Selecting among crystals that contain phosphorus by Debye temperature

A Debye temperature of 391.4 K, to within 10.0 K, is sought among 12 crystals that contain phosphorus. Each candidate in turn is calculated with PET-MAD-S 1.6 in UPET.

The following table lists the mean nearest-neighbour distance of the candidates, drawn from calculations carried out earlier.

| candidate | structure | mean nearest-neighbour distance (Å) |
|---|---|---|
| Sr2PBr | R-3m | 3.0917 |
| In6Sb3As2P | Cm | 2.6623 |
| In10Sb3As6P | P1 | 2.6552 |
| Mg2GeSnAs2P2 | C2 | 2.4485 |
| MgSn2P2 | R-3m | 2.6839 |
| Ga4In2As5P | Pm | 2.4501 |
| AlGa2P2N | Cm | 2.0833 |
| Zn2Ge2SbAsP2 | P1 | 2.4000 |
| Al3In3Sb4P2 | P3m1 | 2.5730 |
| Mo2SiP | P-6m2 | 2.4574 |
| Al6SbAs3P2 | P31m | 2.4364 |
| In3TlAs3P | Amm2 | 2.6188 |

Among crystals that contain phosphorus, a larger mean nearest-neighbour distance has mostly gone with a lower Debye temperature in earlier results, and the choice of candidates is guided by this.

1. First, Al3In3Sb4P2 is calculated, giving a Debye temperature of 253.5 K.
2. That falls short, so the next candidate is Al6SbAs3P2, with a smaller mean nearest-neighbour distance of 2.4364 Å. The calculation gives 396.8 K.

This is the crystal sought, as its value is close enough to 391.4 K.